Steering the effective electron mass of ZrTiN2O (Cc) with the biaxial strain in the (001) plane

The effective electron mass of ZrTiN2O (Cc) should come to 1.227 mₑ, within 0.010 mₑ. The question is which biaxial strain in the (001) plane achieves this, and LDA calculations in CP2K 2026.2 settle it. The geometries used here were relaxed in advance with PBE. The calculations could be run only at -3, -2, -1 and 0 %.

A first run at 0 % returns 1.311 mₑ.

The first run sat at one end of the range of settings, and its result came out too high. That leaves settings on one side only. The next run, at -2 %, gives 1.134 mₑ.

Drawing a straight line through the last two results points to about -0.9 %. The closest setting we can use is -1 %. It gives 1.225 mₑ.

It lies within the tolerance of the target. No further run is needed.